Using PBE in the unnamed code, I searched for the biaxial strain in the (001) plane at which the calculated mean nearest-neighbour distance of ZrHfTi2O8 (Pmmm) equals 2.0422 Å to within 0.0020 Å. Calculations can be carried out only at the following settings: -2, -1, 0, +1 and +2 %.

My first run used 0 % and gave a value of 2.0183 Å. The value obtained so far was too low. Since stretching a crystal usually moves its atoms apart, I chose +2 % as the next setting, which gave 2.0425 Å. With this value inside the tolerance, I stopped the search after two runs in total.